Among 12 crystals that contain cadmium, a crystal is sought whose effective electron mass equals 0.375 mₑ, within 0.010 mₑ. Each candidate is calculated in turn with LDA in SIESTA. Before these calculations, all structures had been relaxed using r2SCAN.

For each candidate, the band gap is known from earlier calculations and is given here.

| candidate | structure | band gap (eV) |
|---|---|---|
| Al4CdAs4Te | R3m | 0.646 |
| Cd3WN4 | Pmn2_1 | 1.242 |
| Sc4ZnCdO8 | F-43m | 2.960 |
| CdGeO3 | R-3c | 1.005 |
| Cd2HgF6 | P-3m1 | 1.886 |
| Al3GaCd2Se8 | C2 | 1.728 |
| AlGa3Cd2Se8 | C2 | 1.445 |
| Al4CdAs4S | R3m | 1.486 |
| Cd4TeSeS2 | P1 | 0.398 |
| Cd2SeS | Cm | 0.712 |
| MgZn2Cd2Te5 | R3m | 0.719 |
| ZnIn4CdSe8 | C2 | 0.864 |

Earlier results for crystals that contain cadmium show that those with a larger band gap mostly have a larger effective electron mass, and this guides the choice.

As a starting point, AlGa3Cd2Se8 is calculated, giving an effective electron mass of 0.137 mₑ. This is too low, so a crystal with a larger band gap comes next: Cd2HgF6, whose band gap is 1.886 eV. It gives 0.352 mₑ. Since the result falls short of the target, the next candidate is Sc4ZnCdO8, with a larger band gap of 2.960 eV. Its result is 0.381 mₑ. Since its value falls within the tolerance, this crystal is the one sought.